Out of 12 crystals that contain chlorine, we want the one with a band gap of 3.647 eV, give or take 0.200 eV. Each candidate gets its own r2SCAN run in GPAW 26.7.0.

The table lists the mean atomic mass for each candidate. We have those numbers already.

```
candidate,mean atomic mass (u)
AuCl (I4_1/amd),116
Hg2ICl (I4mm),141
CsW3Cl9 (P-3),77
KNaCl2 (P4/mmm),33
Li4BrCl3 (Pm-3m),27
BaPCl (Cc),68
InCl3 (R-3c),55
CsKScAgCl6 (F-43m),54
Rb2KAsCl3F3 (Fmm2),45
Li6VBr7Cl (I4mm),46
CsCdBr2Cl (P4/mmm),88
Cs2CdPbCl6 (P4/mmm),80
```

Earlier results on crystals that contain chlorine tell us something. Mean atomic masses and band gaps mostly move in opposite directions there. A higher mean atomic mass points to a smaller band gap. That guides the search. The first run is Li6VBr7Cl, and it gives 2.428 eV. Too low. So next we want a lower mean atomic mass. That's Li4BrCl3, at 27 u. It gives 6.829 eV. Put a straight line through the last two results. It puts the target at a mean atomic mass of about 41 u. Of those left, Rb2KAsCl3F3 comes closest, at 45 u. It gives 3.688 eV. That is close enough to 3.647 eV. We are done after three runs.